Ti2SiGe (C2/m): finding the shear strain between [001] and [010] that gives the wanted mean nearest-neighbour distance

I looked for the shear strain between [001] and [010] that gives Ti2SiGe (C2/m) a mean nearest-neighbour distance of 2.5426 Å, allowing 0.0020 Å either way. The calculations use LDA in CP2K. The available runs cover 0, +1.8, +3.6 and +5.4 % and nothing in between.

The first run, at 0 %, gives 2.5876 Å.

My first run used a setting at one end of the available range, and the value came out too high. That left only the settings on one side. I ran +3.6 % next, and it gave 2.5579 Å.

A linear estimate gives about +5.5 %. The nearest available setting is +5.4 %, and there the value is 2.5432 Å.

That is close enough, so no further runs were needed.